This entry documents a search among 14 mercury-doped crystals for a substitution energy of 0.85 eV (tolerance 0.20 eV), evaluating candidates individually with PET-OMat-S in UPET 0.3.1.

The table below lists, for each candidate, the change in volume per atom obtained in earlier calculations.

```
candidate  crystal structure                      defect  change in volume (%)
Al4C3                   R-3m  Hg-doped, cell of 28 atoms                   3.5
ScAlCl6                  R-3  Hg-doped, cell of 32 atoms                   5.0
GaAs             zinc blende  Hg-doped, cell of 32 atoms                   1.2
Cu3Au             Cu3Au type  Hg-doped, cell of 32 atoms                   0.8
GaCuSeS           I2_12_12_1  Hg-doped, cell of 32 atoms                   1.6
GaInN2                  P3m1  Hg-doped, cell of 36 atoms                   0.5
K2NaAlF6               Fm-3m  Hg-doped, cell of 40 atoms                   7.2
Ga4FeCo3              P4/mmm  Hg-doped, cell of 32 atoms                   3.9
NaZrAl4                   Pm  Hg-doped, cell of 24 atoms                   1.3
Al3Ga5N8                P3m1  Hg-doped, cell of 48 atoms                   1.9
InBP2                    R3m  Hg-doped, cell of 28 atoms                  -1.6
TaAlCo2              Heusler  Hg-doped, cell of 32 atoms                   1.3
InNi6As               P4/mmm  Hg-doped, cell of 32 atoms                   0.3
ZnSiP2                 I-42d  Hg-doped, cell of 40 atoms                   1.2
```

In earlier results for mercury-doped crystals, the substitution energy was mostly higher when the change in volume per atom was larger. This tendency is used to select among the candidates.

Hg-doped GaCuSeS is taken first. Its substitution energy comes out as 1.37 eV. As the result exceeds the target, the next candidate should have a smaller change in volume per atom. Hg-doped GaAs, with 1.2 %, yields 1.28 eV. To bring the result down, a crystal with a smaller change in volume per atom is chosen, namely Hg-doped Cu3Au at 0.8 %, and it yields 0.78 eV. This crystal is the one that was sought, and the search ends here.